The question is which thickness of a film with (110) faces brings the band gap of MgO (rock salt) to 1.99 eV, within 0.04 eV. Runs with PBEsol in GPAW 26.7.0 are used to find it. The geometries used here come from an earlier relaxation with PBE. The calculations are available only at the following settings: 4.5, 10.5, 16.5 and 22.5 Å.

The first run, at 16.5 Å, gives 2.09 eV.

The value exceeds the target. A second setting, 10.5 Å, is tried to see how the result responds. It gives 1.99 eV.

This result lies within the tolerance, so the search ends here.